# Searching among crystals that contain aluminium for a crystal with a given minimum direct gap

The task is to pick from 14 crystals that contain aluminium one whose minimum direct gap is 3.327 eV, to within 0.200 eV. I run HSE06@PBE calculations in GPAW for one candidate after another. All structures were first relaxed with PBEsol, and I used them as they were. Known in advance is the mean atomic mass of each candidate, as follows.

| candidate | structure | mean atomic mass (u) |
|---|---|---|
| Al2Ag2SeS3 | C2 | 55.6 |
| Al3InO6 | R-3 | 29.2 |
| InAlSb2 | F-43m | 96.3 |
| Al5BiP4 | I-4 | 46.8 |
| Al3Ga2As2P3 | Cm | 46.3 |
| Al2Ga3InN6 | R3 | 38.5 |
| AlB5Sb6 | Cm | 67.6 |
| AlPSe4 | I-4 | 62.3 |
| NaLiAl2S4 | C222_1 | 26.5 |
| GaAlP2 | I-42d | 39.7 |
| Mg2Al3InO8 | Cm | 26.6 |
| AlGa4Sb5 | I-4 | 91.5 |
| AlGa4BAs6 | Cm | 63.9 |
| AlIn2BN4 | Cm | 40.4 |

Among crystals that contain aluminium, a higher mean atomic mass has mostly gone with a smaller minimum direct gap in earlier results, and this guides my choice.

For GaAlP2, my first candidate, I obtain 2.281 eV.

The value is too low, so the next candidate is NaLiAl2S4, with a lower mean atomic mass of 26.5 u. It yields 4.596 eV.

A linear estimate from the last two results gives a mean atomic mass of about 33.7 u. The closest remaining candidate is Al3InO6 (29.2 u), which yields 5.524 eV.

With Al3InO6 I went further from the target, contrary to the rule of thumb. The mean atomic mass alone does not decide the matter, and I go on. To bring the value down I need a higher mean atomic mass, so I calculate Al2Ga3InN6 (38.5 u) and find 3.230 eV.

That matches the target of 3.327 eV within the tolerance, so I stop here.